Screening crystals of four elements by their density

The goal is a density of 1.84 g/cm³, within 0.40 g/cm³, found among 11 crystals of four elements. The density of each candidate is calculated in turn with PET-OMat-S in UPET 0.3.1. The mean atomic mass of every candidate is already known and listed below.

| candidate | structure | mean atomic mass (u) |
|---|---|---|
| Al4GaAsP4 | Cm | 37.65 |
| Rb2Na2PCl | R-3m | 47.22 |
| K2NaAlH6 | Fm-3m | 13.42 |
| Al3NiCuRu | Amm2 | 50.71 |
| Pt2Ir2Si3Ge | Pm | 116.44 |
| HfVWC3 | P3m1 | 74.88 |
| ZrHf2CN2 | C2 | 81.37 |
| ScAlAsP | Cc | 44.46 |
| ZrHf2Cr2N5 | I4/mmm | 62.22 |
| Sc2AlGa3N6 | P3m1 | 34.18 |
| Hf2PtWSi4 | Pm | 106.03 |

For crystals of four elements, the mean atomic mass and the density have mostly risen together in earlier results. So we pick candidates with that in mind.

Candidate one is Al4GaAsP4, which gives 2.92 g/cm³. Since the result is too high, we turn to Sc2AlGa3N6, which has a lower mean atomic mass (34.18 u). It gives 5.59 g/cm³. The result for Sc2AlGa3N6 moved away from the target, against the rule of thumb. So the mean atomic mass is not all that counts. Since the result is too high, we turn to K2NaAlH6, which has a lower mean atomic mass (13.42 u). It gives 1.66 g/cm³. This crystal meets the target, and we stop.